### Thickness of a film with (110) faces needed for a target minimum direct gap of LaSO (Cmce)

Task: set the thickness of a film with (110) faces so that the minimum direct gap of LaSO (Cmce) is 2.00 eV, within 0.01 eV. Method: PBE. Program: CP2K 2026.2. The structures used here come from a relaxation with r2SCAN. That step came first. The choice of setting is limited to 5.4, 8, 10.7 and 13.4 Å.

At 13.4 Å, the first run gives 1.82 eV. The value from the first run is too low. That run used an extreme setting, so only one direction is left. We take 10.7 Å next. The result is 1.97 eV. The value moved toward the target but did not reach it. So the run at 8 Å goes further. It gives 2.00 eV. The target 2.00 eV is met within the tolerance. The search ends here.